# Crystals that contain indium with a target effective hole mass: a computational search

To identify which of 12 crystals that contain indium has an effective hole mass of 1.427 mₑ within 0.060 mₑ, we compute the effective hole mass of individual candidates sequentially with LDA in CP2K 2026.2. The crystal structures were relaxed beforehand with PBE.

Previously calculated values of the band gap are available for all candidates and are reported in the table that follows.

| candidate | band gap (eV) |
|---|---|
| Al3GaIn4N8 (Cm) | 0.730 |
| AlGa2InO6 (Cm) | 1.833 |
| Sc4InN5 (I4/m) | 0.901 |
| Ga3InN4 (Cm) | 0.819 |
| Y4ScInN6 (Cm) | 0.547 |
| Al5Ga2InN8 (P-42m) | 2.421 |
| Y2Al3In3N8 (Cmm2) | 1.055 |
| AlIn5P6 (Pm) | 0.521 |
| ScInO3 (R-3) | 2.929 |
| Sc7InN8 (C2/m) | 0.347 |
| Sc3AlInN5 (R3m) | 0.796 |
| AlInO3 (P6_3/mmc) | 1.988 |

Among crystals that contain indium, previous calculations indicate that a larger band gap generally accompanies a larger effective hole mass, and the selection is made accordingly.

Calculation of the effective hole mass of Y4ScInN6, the first candidate, gives 0.559 mₑ. With the result too low, Y2Al3In3N8 is selected for its larger band gap (1.055 eV). Its calculated value is 1.464 mₑ. Accordingly, this is the crystal in question, and the search ends here.